### Finding the pressure at which Mg2TiO4 (spinel) reaches a target change in volume per atom

We want a change in volume per atom of -5.25 % for Mg2TiO4 (spinel), within 0.20 %. The setting to change is the pressure. All runs are PBEsol calculations in VASP 6.6.1. The choice is limited to 2.5, 5, 7.5 and 10 GPa. A run at a setting in between is not possible.

At 5 GPa, the first run gives -2.85 %. The result is too high, and one run cannot tell us which way to move. At 10 GPa we get -5.32 %. This meets the target. The search is over after two runs.